Finding the biaxial strain in the plane normal to [111] at which SrTe (rock salt) reaches a given shortest interatomic distance

The task is to determine the biaxial strain in the plane normal to [111] that brings the shortest interatomic distance of SrTe (rock salt) to 3.294 Å, allowing a deviation of 0.002 Å. Each run is a PBEsol calculation in the unnamed plane-wave code. Consider only -2.5, -2.08, -1.67, -1.25, -0.83, -0.42, 0, +0.42, +0.83, +1.25, +2.08 and +2.5 %, since runs at any other setting are not possible here.

We begin at 0 % and obtain 3.303 Å. With the value too high, the next setting is chosen on the side indicated by the fact that stretching a crystal usually moves its atoms apart. This is -1.67 %, and the result is 3.284 Å.

From the last two runs, a linear estimate gives -0.79 %. The run at the nearest setting, -0.83 %, yields 3.294 Å. The value is accepted. In total, three runs were made.

For reference, every run is collected in the following table, in order of execution.

| strain (%) | shortest distance (Å) |
|---|---|
| 0 | 3.303 |
| -1.67 | 3.284 |
| -0.83 | 3.294 |